### Search among crystals of space group Amm2 for a crystal with a prescribed band gap

To find a crystal among 10 crystals of space group Amm2 with a band gap of 6.228 eV (within 0.200 eV), candidates were calculated one after another at the PBE0@PBE level using GPAW 26.7.0. Prior to these calculations, all structures were relaxed with PBEsol. The mean atomic mass of each candidate, which was already known, is listed in the following table.

<table>
<tr><th>candidate</th><th>mean atomic mass (u)</th></tr>
<tr><td>Zr3HfSe8</td><td>90.3</td></tr>
<tr><td>Ag5PS4Cl2</td><td>64.1</td></tr>
<tr><td>Li2TaNbO6</td><td>38.4</td></tr>
<tr><td>ZrGePb2O6</td><td>67.4</td></tr>
<tr><td>Zr3HfO8</td><td>48.3</td></tr>
<tr><td>Ta3NbO10</td><td>56.8</td></tr>
<tr><td>Zr3HfS8</td><td>59.1</td></tr>
<tr><td>SrCaZr2O6</td><td>40.6</td></tr>
<tr><td>BaSrZr2O6</td><td>50.3</td></tr>
<tr><td>Ga4As3P</td><td>66.8</td></tr>
</table>

In earlier results for crystals of space group Amm2, crystals with a higher mean atomic mass mostly had a smaller band gap, which guides the selection here.

A first calculation for Ag5PS4Cl2 gives 3.335 eV.

The value lies below the target, and the next candidate, SrCaZr2O6, has a lower mean atomic mass of 40.6 u. It yields 6.190 eV.

This matches the target of 6.228 eV within the tolerance, so this crystal is the one in question.